The aim of this search is to find the biaxial strain in the (0001) plane at which the elastic constant C33 of ZrSiC2 (P3m1) reaches 260 GPa, within 6 GPa. Each setting is checked by a calculation with PBEsol in Quantum ESPRESSO 7.5. The available settings are -4.5, -3, -1.5 and 0 %, and runs at any other setting are not possible.

Starting at 0 %, the workflow obtains 224 GPa. With the starting setting at the edge of what is available and its result below the target, the search can only proceed in one direction. It moves to -1.5 %, where the calculation returns 261 GPa. This meets the target within the allowed tolerance, and the search ends with two runs in total. If the results are interpolated, exactly 260 GPa corresponds to a setting of about -1.46 %.